The candidates are 14 crystals of four elements. The goal is a band gap of 1.515 eV, within 0.200 eV. We calculate the band gap of one candidate after another, with mBJ in VASP 6.6.1. Before these calculations, the structures were relaxed with PBE.

Known values of the mean atomic mass for all candidates:

\begin{tabular}{lr}
\hline
candidate & mean atomic mass (u) \\
\hline
Ca4SnPbO8 (P2/m) & 43.87 \\
Sc4GaInN6 (Pmmn) & 37.37 \\
AlGaSbAs (Pmm2) & 73.35 \\
TiMn2SnO6 (R3) & 37.24 \\
Sc2SiGeO7 (Cm) & 27.51 \\
Li10PNCl4 (Pm) & 16.01 \\
Ti2SnPb3O9 (Cm) & 65.34 \\
SrCuBiO3 (Cmcm) & 68.02 \\
Mg3AlBS6 (Pmn2\_1) & 27.55 \\
LiMnAsO4 (I-4) & 28.69 \\
Ba2ZrTiO6 (Fm-3m) & 50.97 \\
MgSn2PbO6 (R3) & 56.49 \\
Mg2Hg2Te3Se (Pmm2) & 113.95 \\
LiInNi2F8 (I422) & 32.59 \\
\hline
\end{tabular}

The rule for crystals of four elements is simple. A higher mean atomic mass mostly comes with a smaller band gap. So mean atomic mass guides the search.

The calculation for TiMn2SnO6 comes first. It gives a band gap of 1.952 eV.

Too high. Next is Ca4SnPbO8, whose mean atomic mass is higher (43.87 u). The result is 3.059 eV.

Ca4SnPbO8 went the wrong way, against the rule of thumb. The mean atomic mass alone does not decide the result. We continue. Since the result is too high, a candidate with a higher mean atomic mass is chosen. AlGaSbAs has a mean atomic mass of 73.35 u and gives 0.795 eV.

A straight line through the last two results puts the target at a mean atomic mass of about 63.97 u. Of those left, Ti2SnPb3O9 comes nearest, with 65.34 u. It gives 2.918 eV.

From the last two results, a straight line points to a mean atomic mass near 70.63 u. SrCuBiO3 is nearest among the rest, at 68.02 u. It gives 1.630 eV.

This crystal matches the target. The search ends.